## Tuning the lattice parameter c of Zr2HfTiO8 (Pmm2) by pressure

At which pressure does the lattice parameter c of Zr2HfTiO8 (Pmm2) reach 4.9886 Å, within 0.0050 Å? This is answered here by calculations with LDA in GPAW. For reference, the available settings are 0, 2.5, 5 and 10 GPa, and no others.

Starting at 0 GPa, the calculation gives 5.0957 Å. So far the result is too high, and pressure usually shortens the lattice parameters. The search therefore continues with 2.5 GPa, and the value becomes 5.0639 Å.

A linear estimate based on the two most recent runs points to about 8.4 GPa. Running at the nearest setting, 10 GPa, gives 4.9873 Å. The value of 4.9873 Å at 10 GPa is close enough to 4.9886 Å, so the search ends here after three runs.